Which of 15 crystals that contain germanium has a density of 4.439 g/cm³, within 0.200 g/cm³? The density is calculated for one candidate at a time with MACE-MPA-0 in MACE 0.3.16.

For all candidates, the mean atomic mass is known in advance. It is listed here.

```
candidate    structure  mean atomic mass (u)
GeSb2S4          I-4m2                    63
SiGeO4            Ima2                    27
La2TiGeO7       Cmc2_1                    46
Pd6Si2Ge         P-62m                    85
BaHfGe          P4/nmm                   129
GeAs            P4/mmm                    74
Zr2Pt2Si3Ge         Pm                    91
NbReSi2Ge2          Cm                    80
Ti2WGe6           C222                    79
TlGe2AsN4          I-4                    60
KGe2BiO6         I-42m                    49
TiVGe4            F222                    65
Na2GeTeO6           R3                    34
Ge3PbTe4          Cmmm                   117
Si14GePb         P-42m                    42
```

Among crystals that contain germanium, those with a higher mean atomic mass mostly have a higher density. The search uses this as a guide. GeAs is calculated first. It gives 6.119 g/cm³. Above the target. The search turns to KGe2BiO6, whose mean atomic mass is 49 u, a lower value. Its result is 7.092 g/cm³. The run for KGe2BiO6 went the wrong way. The mean atomic mass evidently does not settle the outcome by itself. We are above the target, so the next crystal should have a lower mean atomic mass. SiGeO4 fits, with 27 u, and gives 2.174 g/cm³. The last two points, joined by a straight line, reach the target near a mean atomic mass of 37 u. Na2GeTeO6 is the nearest candidate left (34 u). It gives 4.529 g/cm³. The search ends with this crystal, after four runs. Its result is within the tolerance.